For Ba2ZrTiO6 (Amm2), the biaxial strain in the (001) plane is to be found at which the volume per atom equals 15.05 Å³ within 0.03 Å³. Runs are made with PBE in CP2K 2026.2. Runs are limited to the following settings: 0, +1, +2 and +3 %.

At +3 %, a value of 15.25 Å³ is obtained. Because stretching a crystal usually gives it more volume, a value that is too high indicates on which side the search should continue. Accordingly, +2 % is tried next, and 15.04 Å³ is obtained. With this result inside the tolerance, the search is complete after two runs.